At which pressure does the Young's modulus of BaTiO3 (R3m) come to 170 GPa, within 10 GPa? This was answered with PET-OMAD-S calculations in UPET. Runs were possible only at 0, 4, 8 and 16 GPa.

The search started at 0 GPa, which gave 139 GPa.
Since the opening run sat at the edge of the available settings and came out too low, only one direction was left to search. 4 GPa followed and returned 176 GPa.
That met the target of 170 GPa within the tolerance, which closed the search.